Goal for Al2O3 (R3m): find the thickness of a film with (11-20) faces at which its mean nearest-neighbour distance reaches 1.758 Å, within 0.001 Å. We calculate this with rigid-ion Morse in LAMMPS. The available settings are limited to 4.5, 6, 7.5 and 9 Å, and the answer must be sought among these.

Starting point 7.5 Å, result 1.752 Å.

Below target. A second run at 4.5 Å should show the direction. It gives 1.734 Å.

The last step went the wrong way, so next is 9 Å, on the other side. It gives 1.758 Å.

That is within the tolerance, so the search stops here after three runs.